## Pressure required for a target volume per atom in CuGeO2 (P4/nmm)

Calculations with PBE, carried out in VASP 6.6.1, were used to determine the pressure at which the volume per atom of CuGeO2 (P4/nmm) equals 14.46 Å³ within 0.10 Å³. Calculations are available only at the following settings: 0, 2.5, 5 and 7.5 GPa.

At 0 GPa, the initial calculation yields 14.67 Å³.

As pressure lowers the volume per atom, and the value obtained so far was too high, the search continued with 5 GPa. The result was 13.76 Å³.

Between 0 GPa and 5 GPa the result passes the target. The intermediate setting 2.5 GPa is therefore tried, giving 14.14 Å³.

For this entry no available setting is accepted. The target, 14.46 Å³, falls between the results at 0 GPa and 2.5 GPa, two neighbouring settings, and neither is within the tolerance. The closest value, 14.67 Å³, comes from 0 GPa. On a straight line between the two results the target corresponds to about 1.0 GPa.